The aim is to find which of 12 films that contain magnesium has an ionisation energy of 5.443 eV, within 0.060 eV, calculating one candidate at a time with PBEsol in GPAW. Earlier calculations already provide band gap for all candidates, summarised in this table.

| candidate | crystal structure | film | band gap (eV) |
|---|---|---|---|
| Mg2SiO4(010) | Pbam | 13.2 Å | 3.70 |
| Mg5Si5Sb2As8(11-20) | – | 10 Å, Sb at the surface | 0.31 |
| Mg3HgTe2S2(11-20) | P3m1 | 6.5 Å | 2.07 |
| La2MgTiO6(010) | P2_1/c | 5.6 Å | 3.33 |
| MgZn5O6(100) | C2 | 4.8 Å | 1.79 |
| MgV2O6(010) | C2/m | 3.5 Å | 2.42 |
| MgGeAs2(110) | I-42d | 8.4 Å | 0.82 |
| Mg4SiGe(11-20) | R-3m | 11.2 Å | 0.16 |
| MgCd2HgSe4(010) | Cm | 6.4 Å | 1.52 |
| Mg5Zn5Se6O4(11-20) | – | 10 Å, O at the surface | 1.73 |
| MgCdTe2(11-20) | R3m | 9.2 Å | 1.92 |
| MgZn2HgS4(11-20) | P3m1 | 7.8 Å | 2.00 |

For films that contain magnesium, earlier results indicate that ionisation energy is mostly higher where band gap is larger. The search uses this to pick candidates.

Starting with MgCdTe2(11-20), the calculation gives 5.590 eV.

Since the result is too high, Mg5Zn5Se6O4(11-20) is chosen next for its smaller band gap of 1.73 eV, and it gives 5.421 eV.

With this result the crystal that was looked for has been found.